Here we ask which of 12 crystals that contain molybdenum comes within 0.100 ×10⁵ m/s of a Fermi velocity of 5.279 ×10⁵ m/s. Calculations with LDA in Quantum ESPRESSO are run for one candidate after another. Before these calculations, all structures were relaxed with r2SCAN. The mean atomic mass of the candidates is already available and is listed here.

\begin{tabular}{lr}
\hline
candidate & mean atomic mass (u) \\
\hline
Mo2N (R-3m) & 69 \\
ZrMoN2 (P-6m2) & 54 \\
NbMoN2 (P-3m1) & 54 \\
LiMoSe2 (R-3m) & 65 \\
TiMoN2 (R-3m) & 43 \\
AlMoN2 (P-3m1) & 38 \\
MoB (Cmcm) & 53 \\
TiMo (Cmmm) & 72 \\
LiMoO2 (R-3m) & 34 \\
Pd2Mo (Immm) & 103 \\
CrMoN2 (P-3m1) & 44 \\
NbMoN2 (R-3m) & 54 \\
\hline
\end{tabular}

We can use what earlier results tell us about crystals that contain molybdenum. In these, the ones with a higher mean atomic mass mostly have a lower Fermi velocity, and this steers the search.

First up is LiMoO2. Its Fermi velocity is 6.604 ×10⁵ m/s. The result is above the target. We therefore move to a higher mean atomic mass and try ZrMoN2 (54 u), which gives 2.442 ×10⁵ m/s. A straight line through the last two results puts the target at a mean atomic mass of about 40 u. Of the candidates left, AlMoN2 comes nearest (38 u), and it gives 6.171 ×10⁵ m/s. Drawing a straight line through the last two results, we expect the target near a mean atomic mass of 42 u. The closest remaining candidate is TiMoN2, at 43 u, which gives 5.222 ×10⁵ m/s. With that, this crystal meets the target of 5.279 ×10⁵ m/s, and no further candidates need checking.